Target: a band gap of 0.833 eV for ZnGa2CdCu2S6 (P1), within 0.008 eV. The biaxial strain in the (001) plane is varied, and each run is calculated with r2SCAN+D3(BJ) in the unnamed plane-wave code. The available settings are limited to -2.4, -1.2, 0, +1.2 and +2.4 %.

At −1.2 %, the first run yields 0.914 eV.

This lies above the target. To find the direction, a second run is made at 0 %, which gives 0.883 eV.

By linear estimate from the last two runs, the target lies at about +1.9 %. The run at +2.4 %, the nearest setting available, gives 0.766 eV.

The last two runs, joined by a straight line, point to about +1.0 %. The nearest setting, +1.2 %, gives 0.832 eV.

This lies within the tolerance, and the search is complete.

Summary of all runs in order of execution:

| strain (%) | band gap (eV) |
|---|---|
| −1.2 | 0.914 |
| 0 | 0.883 |
| 2.4 | 0.766 |
| 1.2 | 0.832 |